At which share of As replaced by P does the density of Al4GaAs5 (I-4) come to 2.6 g/cm³, within 0.1 g/cm³? We find out with GFN1-xTB in tblite. We restrict the search to the settings we can compute, which are 0, 20, 60, 80 and 100 %.

Run one uses 0 % and yields 4.1 g/cm³.

The first run used a setting at one end of the range and gave a value that is too high. Only settings on one side remain. The next run therefore uses 20 %, which gives 3.8 g/cm³.

The change helps, but too little. The next run goes further, to 60 %, and yields 3.2 g/cm³.

The value moves toward the target but stops short. We push on to 100 %. This gives 2.6 g/cm³.

That is close enough to 2.6 g/cm³, and we stop here after four runs.